Search for the strain along [111] under uniaxial stress that gives CaSn3 (Cu3Au type) the wanted uniaxial stress

Using SIESTA with vdW-DF-cx, a series of runs for CaSn3 (Cu3Au type) was made to locate the strain along [111] under uniaxial stress that gives a uniaxial stress of 0.827 GPa to within 0.200 GPa. Runs are restricted to -2.4, -1.2, +1.2 and +2.4 %.

Starting at -1.2 %, the calculation yields -0.862 GPa.

So far the result is too low, and more stretching needs more tensile stress. The search therefore moves to +2.4 %, where the value is 1.773 GPa.

The linear estimate based on the last two runs is about +1.1 %. Running at the nearest available setting, +1.2 %, yields 0.938 GPa.

The result meets the target of 0.827 GPa within the tolerance, which ends the search.